Which of 11 point defects in crystals that contain tungsten has a change in volume per atom of 2.1 %, within 0.1 %? We calculate the change in volume per atom one candidate at a time with PBE+D3(BJ) in VASP 6.6.1. Earlier calculations give the distance to the site's neighbours of each candidate:

```
candidate	crystal structure	defect	mean distance to neighbours (Å)
WMoTe2S2	P3m1	P-doped, cell of 36 atoms	2.445
Ta2W2TeSe7	P3m1	I-doped, cell of 36 atoms	2.769
W3MoSe4S4	P3m1	Bi-doped, cell of 36 atoms	2.887
WMoS4	P-6m2	As-doped, cell of 24 atoms	2.534
WSeS	P-6m2	V-doped, cell of 24 atoms	2.369
NbWSe2S2	P-6m2	I-doped, cell of 24 atoms	2.732
WMoTeSe3	P3m1	P-doped, cell of 24 atoms	2.401
W3MoSe6S2	P3m1	Cl-doped, cell of 36 atoms	2.500
W3MoSeS7	P3m1	4.76% Sb	2.759
W3SeS5	Cm	Nb-doped, cell of 27 atoms	2.466
WMo3S8	Pmm2	Sc-doped, cell of 24 atoms	2.479
```

Among point defects in crystals that contain tungsten, a larger distance to the site's neighbours has mostly gone with a larger change in volume per atom in earlier results, and this guides the search.

For I-doped Ta2W2TeSe7, the first candidate, the change in volume per atom is 0.3 %. This is too low, so a crystal with a larger distance to the site's neighbours follows: Bi-doped W3MoSe4S4 (2.887 Å), giving 2.2 %. The search stops here: this is the crystal sought.